Search for a target minimum direct gap among crystals of three elements

Calculations with LDA in VASP are used to find which of 11 crystals of three elements has a minimum direct gap of 1.113 eV to within 0.100 eV, treating one candidate at a time. The candidates are listed below together with their mean atomic mass, which is known in advance.

| candidate | structure | mean atomic mass (u) |
|---|---|---|
| Ba2FeI6 | Fm-3m | 121.3 |
| MnCr2O4 | I4_1md | 31.8 |
| Si3GeO8 | Cmmm | 23.7 |
| Sn2Se3S | P3m1 | 84.4 |
| Mg5ZnO6 | P-3m1 | 23.6 |
| BaMg2Bi2 | P-3m1 | 120.8 |
| Ge2As2Te5 | P-3m1 | 103.7 |
| Ba3W2O9 | R-3c | 66.0 |
| SiPbO4 | Pmn2_1 | 49.9 |
| Sb3AsSe3 | R3m | 96.7 |
| ZnGeAs2 | I-42d | 72.0 |

Among crystals of three elements, earlier results indicate that a higher mean atomic mass mostly goes with a smaller minimum direct gap. The search uses this as a guide. The first calculation concerns Mg5ZnO6. Its minimum direct gap comes out at 3.736 eV. This is above the target, so a crystal with a higher mean atomic mass is taken next. The choice is Sb3AsSe3, whose mean atomic mass is 96.7 u, and it gives 1.106 eV. The crystal thus meets the target of 1.113 eV, and the search concludes.